# The longitudinal speed of sound of crystals that contain indium and a search for a set value

We look for a crystal among 10 crystals that contain indium with a longitudinal speed of sound of 6.971 km/s. A result within 0.100 km/s counts. Each candidate is calculated on its own with vdW-DF-C09 in SIESTA. We already know the mean atomic mass for all candidates. The table shows these values.

```
candidate            mean atomic mass (u)
Ga2InSbAs2 (P3m1)                      88
In2PN (P-4m2)                          69
GaInTe5 (I-4)                         118
SrInSn (P6_3/mmc)                     107
In3AgSb2Te2 (P-4m2)                   119
In4CuAg (I422)                        105
Ba3Al2In2 (Immm)                       99
InAlN2 (P-4m2)                         42
ScAlIn2O6 (R3)                         40
InBSbP (R3m)                           70
```

Earlier results for crystals that contain indium show a trend. Those with a higher mean atomic mass mostly have a lower longitudinal speed of sound. I used this to choose the next candidate.

Our first candidate is GaInTe5, with a calculated longitudinal speed of sound of 2.850 km/s. Since the result is too low, we look for a lower mean atomic mass. InAlN2 has 42 u. Its result is 6.785 km/s. The value is too low, so the next crystal needs a lower mean atomic mass. We try ScAlIn2O6 (40 u) and get 6.935 km/s. The value is close enough to 6.971 km/s. This crystal is the answer.